**Search for the share of Ge replaced by Si that sets the lattice parameter a of Ge (diamond)**

This section searches for the share of Ge replaced by Si that gives Ge (diamond) a lattice parameter a of 5.5275 Å, with a tolerance of 0.0100 Å. All runs use MACE-MPA-0, as implemented in MACE. The available settings are limited to 0, 37.5, 50, 75 and 100 %.

A first calculation at 0 % gives 5.7192 Å. The value from the first run, at the end of the range, is too high. The search therefore continues on the one remaining side with 50 %, which yields 5.5787 Å. A linear estimate from the last two runs places the target near 68 %. The closest setting that can be run is 75 %, and it gives 5.5237 Å. With this result inside the tolerance, the search is complete after three runs.